We want to find the share of O replaced by N at which Ta2O5 (Cmmm) has a lattice parameter c of 3.8909 Å, give or take 0.0005 Å. The runs use PBE in VASP 6.6.1. You can choose from 0, 5, 10 and 20 %. Other settings cannot be run.

To begin, we calculate at 10 %. The result is 3.9000 Å.

This is too high. To find out which way the value moves, we make a second run at 0 % and get 3.8910 Å. The result falls within the tolerance, which completes the search.